The task is to determine the strain along [100] under uniaxial stress that brings the volume per atom of Mn6ZnAgN2 (P4/mmm) to 11.03 Å³ ± 0.01 Å³, by calculations with PBEsol in VASP. Only the settings 0, +0.8, +1.6 and +2.4 % can be computed.

A first calculation at +1.6 % yields 10.99 Å³.

The value so far is too low. Since stretching a crystal usually gives it more volume, the next setting is +2.4 %. It gives 11.03 Å³.

This is within the tolerance, and the search ends.